Zr4Al3 (P6/mmm): which biaxial strain in the (0001) plane gave the strain normal to the plane we were after

The question was at which biaxial strain in the (0001) plane the strain normal to the plane of Zr4Al3 (P6/mmm) would reach 1.571 %, within 0.100 %, and we answered it with PBE calculations in GPAW 26.7.0. Only the settings -2.4, -1.2, +1.2 and +2.4 % are admissible for the calculations.

At -1.2 %, the starting point, the calculation gave 0.719 %.

Since a crystal that is stretched in a plane usually gets thinner across it, and our value was too low, we went to -2.4 % next. It came out at 1.563 %.

That fell inside the tolerance, and we were done after two runs.